The task is to find the biaxial strain in the (001) plane giving SrIr2 (cubic Laves) an in-plane stress of 2.748 GPa, to within 0.600 GPa. Runs are done with PBEsol in GPAW. Calculations can be run at -3, -1.5, +1.5 and +3 % and at no other settings.

At -1.5 %, the first run gives -3.276 GPa. So far the result is too low, and more stretching needs more tensile stress. The search therefore moves to +1.5 %, giving 3.125 GPa. This is close enough to the target, and the search ends after two runs.